Question: which of these 13 crystals of four elements reaches an electronic permittivity of 4.882, within 0.100? I answer it by calculating candidates one by one with LDA in VASP 6.6.1. The table below shows the band gap for every candidate, taken from earlier calculations.

```
candidate  structure  band gap (eV)
ZrTiPb2O6       I4mm          2.081
SrCaTi2O6      I-42m          2.222
TaNbB2O8       I-4m2          3.079
Sr2TiSnO6       I4/m          3.201
CaMgFeH6       F-43m          1.472
BaCaTi2O6      I-42m          1.964
ZrGe2SnO6     P4/mmm          1.593
Mg6ZnCdO8       Cmmm          1.956
ZrTiGe2O6       P4mm          1.369
YSc2InO6          R3          3.721
CsKH2F4         I422          6.278
MgHf2ZnO6         R3          4.576
Sr2TiSnO6      Fm-3m          3.216
```

Among crystals of four elements, a larger band gap has mostly gone with a lower electronic permittivity in earlier results, and this guides my choice.

1. My first choice is CsKH2F4, which gives 2.139.
2. Too low. I move to a smaller band gap and choose YSc2InO6 (3.721 eV), which gives 4.671.
3. I draw a straight line through the last two results. It meets the target at a band gap near 3.508 eV, so I take Sr2TiSnO6 (Fm-3m), with 3.216 eV, and get 4.884.

The result is within the tolerance, so this is the crystal I wanted.